# Finding the biaxial strain in the (001) plane at which FeCoNiPd (P2/m) reaches a target Fermi velocity

The task is to bring the Fermi velocity of FeCoNiPd (P2/m) to 3.10 ×10⁵ m/s, within 0.01 ×10⁵ m/s, by changing the biaxial strain in the (001) plane. Each run is an AM05 calculation in VASP 6.6.1. Before these calculations, all structures had been relaxed with PBEsol. The choice is limited to -0.5, 0, +0.5 and +1 %. A run at a setting in between is not possible.

The first run, at 0 %, gives 3.14 ×10⁵ m/s.

This is too high. One run does not show which way to go, so we try +1 %. It gives 3.06 ×10⁵ m/s.

A straight line through the last two runs reaches the target at about +0.50 %. The nearest available setting is +0.5 %. It gives 3.10 ×10⁵ m/s.

This meets the target. The search is over after three runs.

All runs described above are listed here in order.

```
strain (%)  mean Fermi velocity (×10⁵ m/s)
0                                     3.14
1                                     3.06
0.5                                   3.10
```